Task: find the share of S replaced by Se that gave ScS (rock salt) a density of states near the Fermi level of 0.523 states/eV per atom, to within 0.004 states/eV per atom. The calculations were done with optB88-vdW in CP2K. The structures used here had first been relaxed with a different method, PBEsol. Calculations were limited to the settings 0, 25, 50, 75 and 100 %.

The search started with a run at 75 %, which gave 0.567 states/eV per atom. Too high, but one run alone did not reveal which way to move. A run at 100 % followed and gave 0.587 states/eV per atom. Treating the last two results as lying on a straight line gave an estimate of about 20 %, so the next run was made at 25 %, yielding 0.521 states/eV per atom. The value was within the tolerance of the target, which ended the search.